Here we're looking for the biaxial strain in the (001) plane that gives Ta2NbCN2 (Imm2) an in-plane stress of 9.8 GPa, within 1.0 GPa. The calculations are done with PET-OMat-S in UPET. We can only run it at -2, -1, +1 and +2 %, so those are the settings to pick from.

First try: -1 %, which gives -5.7 GPa.
The value so far is too low, and we know that more stretching needs more tensile stress. That points us to +1 %, which gives 5.3 GPa.
A straight line through the last two runs hits the target at about +1.8 %. The nearest setting we can use is +2 %, which gives 9.9 GPa.
So we're within the tolerance, and that ends the search.

All the runs we just went through are collected below, in the order they were made.

\begin{tabular}{lr}
\hline
strain (\%) & in-plane stress (GPa) \\
\hline
-1 & -5.7 \\
1 & 5.3 \\
2 & 9.9 \\
\hline
\end{tabular}